### Share of Ge replaced by Si as a means to set the lattice parameter a of Ge3Sn (P3m1)

This section finds the share of Ge replaced by Si at which Ge3Sn (P3m1) has a lattice parameter a of 4.164 Å, within 0.007 Å. The runs use r2SCAN in GPAW. The calculations cover only the settings 0, 11.1, 55.6, 88.9 and 100 %.

The first setting is 88.9 %. It gives 4.042 Å. The result is too low, but one run cannot show which way to move. A second run at 55.6 % gives 4.085 Å. This is closer, but still short of the target. The next run goes on to 11.1 %. It gives 4.142 Å. The result moved the right way, not far enough. The search goes on to 0 %, which gives 4.159 Å. This lies close enough to the target of 4.164 Å. The search stops after four runs.